Finding a target effective hole mass among crystals that contain zinc

This search goes through 14 crystals that contain zinc to find one with an effective hole mass of 0.08 mₑ within 0.02 mₑ. Candidates are calculated one by one using PBE+D3 in CP2K 2026.2. We did not relax the structures with the same method. They had already been relaxed with PBEsol.

Here are the band gaps of the candidates, all from earlier calculations.

```
candidate       structure  band gap (eV)
Mg2Zn2CdTe5            Pm          1.332
Zn4Cd8Te4Se3S5         P1          0.728
Zn2Cd3HgTe6            P1          0.596
Mg5Zn2O7             C2/m          2.663
MgZn4CdSe6             C2          1.321
ZnCdHgTe3              P1          0.379
Zn4Cd8Te4SeS7          P1          0.772
Zn2Cd2TeSe3            Cm          0.384
Zn4Cd8Te4Se5S3         P1          0.720
Mg2ZnHg2Te5            Cm          0.692
Zn2Cd4Se3S3          P3m1          0.746
Mg2Zn2Te3Se            Pm          0.836
ZnSiN2                R3m          0.919
MgZn2Cd2O5             Cm          0.478
```

Among crystals that contain zinc, a larger band gap mostly goes with a larger effective hole mass, according to earlier results. That helps us decide which candidate to try. First we calculate ZnSiN2 and get 0.65 mₑ. We are above the target. The next crystal, ZnCdHgTe3, has a smaller band gap (0.379 eV) and gives 0.09 mₑ. That matches the target within the tolerance, and the search ends with this crystal.